This section follows a search for the biaxial strain in the (0001) plane that brings the maximum zone-centre phonon frequency without LO shift of HfSe2 (CdI2 type) to 228.3 cm⁻¹, with a tolerance of 1.0 cm⁻¹, based on rev-vdW-DF2 runs in CP2K. Runs are available at -4.5, -3, -1.5 and 0 % and at no other settings, which means the setting in question can only be one of these.

The first run, at 0 %, gives 215.1 cm⁻¹. With the first run placed at an extreme setting and its result too low, the remaining choices all lay on one side of it. The search therefore continued with -1.5 %, and the result there was 222.0 cm⁻¹.

A straight line through the last two runs reaches the target at about -2.9 %, so the nearest available setting, -3 %, is taken next and gives 228.6 cm⁻¹. This lies within the tolerance, so the search ends here after three runs.

The following table gathers these runs, ordered as they were performed.

| strain (%) | max. phonon at Γ, no LO shift (cm⁻¹) |
|---|---|
| 0 | 215.1 |
| -1.5 | 222.0 |
| -3 | 228.6 |